## A search among crystals of space group P3m1 for a prescribed minimum direct gap

Which of 14 crystals of space group P3m1 has a minimum direct gap of 1.35 eV, to within 0.07 eV? To answer this, candidates are calculated one after another with PBE in Quantum ESPRESSO 7.5.

The volume per atom of each candidate is known from earlier calculations and is listed below.

| candidate | volume per atom (Å³) |
|---|---|
| Sc2GaInN4 | 14.195 |
| LaYSc2O6 | 13.364 |
| YGaSb2 | 36.091 |
| ZnPb2SeS2 | 25.328 |
| RbLiSO | 23.465 |
| ZnS | 20.258 |
| MgZn5Se3S3 | 22.272 |
| Zn3SnO4 | 13.887 |
| Ga3AlN4 | 11.486 |
| GaSbN2 | 16.902 |
| Al4As3P | 22.852 |
| Zn6TeSe4S | 23.896 |
| Mg3Zn2CdSe6 | 26.216 |
| ZnHgS2 | 23.374 |

In earlier results for crystals of space group P3m1, the crystals with a larger volume per atom mostly have a smaller minimum direct gap. The search makes use of this.

For GaSbN2, the first candidate, the minimum direct gap comes out as 0.68 eV.

As the result falls short of the target, the next candidate should have a smaller volume per atom. Ga3AlN4, at 11.486 Å³, is chosen and yields 2.16 eV.

A linear estimate from the last two results places the target near a volume per atom of 14.450 Å³. The nearest remaining candidate is Sc2GaInN4, with 14.195 Å³, which yields 1.34 eV.

This crystal therefore meets the target of 1.35 eV, and the search concludes after three runs.